The task is to find, among 10 crystals of three elements, one with an elastic constant C11 of 350.9 GPa, within 8.0 GPa. Candidates are calculated one after another with PET-OMat-S in UPET.

The mean nearest-neighbour distance of each candidate is known from earlier calculations and is listed in the table below.

| candidate | structure | mean nearest-neighbour distance (Å) |
|---|---|---|
| GdGa8Ru4 | I4/mmm | 2.6546 |
| TiCr3O6 | R3 | 1.9943 |
| CoCu2Pt2 | R3m | 2.6034 |
| Y2Sc5N7 | R-3m | 2.3091 |
| Nb3ZnNi | I4mm | 2.7218 |
| MgSnN2 | P-6m2 | 2.1593 |
| Au3Pd3Sn2 | R-3m | 2.7803 |
| Al3NiAg2 | P4/mmm | 2.6683 |
| Hf2TaSi2 | P4/mbm | 2.5773 |
| ZrTa4N5 | P-6m2 | 2.2326 |

For crystals of three elements, earlier results suggest that the elastic constant C11 is mostly lower where the mean nearest-neighbour distance is larger. We use this as a guide.

ZrTa4N5 is the first candidate. Its result is 576.8 GPa.

The value is too high. Au3Pd3Sn2, whose mean nearest-neighbour distance is larger at 2.7803 Å, comes next and gives 159.5 GPa.

We next take Hf2TaSi2, whose mean nearest-neighbour distance of 2.5773 Å is closest to the linear estimate of 2.5291 Å from the last two results. It gives 324.0 GPa.

This is too low, so we move to a crystal with a smaller mean nearest-neighbour distance: Y2Sc5N7, with 2.3091 Å. It gives 363.3 GPa.

After four runs, we stop the search without having found the crystal we were looking for. The rule we followed, together with the values obtained so far, places the wanted mean nearest-neighbour distance between 2.3091 Å and 2.5773 Å. No candidate left on the list lies in that interval. The nearest value we obtained was 363.3 GPa, for Y2Sc5N7.